The task is to find which of 14 sheets that contain zirconium has a band gap of 1.404 eV, within 0.060 eV. The band gap is calculated for one candidate at a time with r2SCAN+D3(BJ) in the unnamed plane-wave code.

For each candidate, the mean nearest-neighbour distance is already known from earlier calculations:

| candidate | form | mean nearest-neighbour distance (Å) |
|---|---|---|
| ZrHf2Nb2S10 | single layer | 2.51 |
| ZrHf2Te2S4 | 2 layers | 2.61 |
| Zr2HfSe6 | 4 layers | 2.67 |
| YZrCl2 | 2 layers | 2.69 |
| Zr2TiSnN4Cl4 | 3 layers | 2.20 |
| Zr3TiSe8 | 2 layers | 2.56 |
| Zr2Te3Se | 2 layers | 2.81 |
| ZrSnS4 | 2 layers | 2.55 |
| Zr2Hf3SeS9 | single layer | 2.55 |
| ZrS3 | 2 layers | 2.34 |
| Zr3Hf2S10 | single layer | 2.55 |
| ZrTiP2Cl2 | 2 layers | 2.48 |
| ZrHfTeS3 | single layer | 2.60 |
| ZrTaSn2Se8 | single layer | 2.65 |

The choice of candidate follows a trend from earlier results for sheets that contain zirconium: where the mean nearest-neighbour distance is larger, the band gap is mostly smaller.

For ZrHf2Te2S4, the first candidate, the result is 0.718 eV. To raise the result, the search moves to a smaller mean nearest-neighbour distance, choosing ZrTiP2Cl2 (2.48 Å). Its result is 1.385 eV. The result is close enough to the target, and the search stops at this crystal.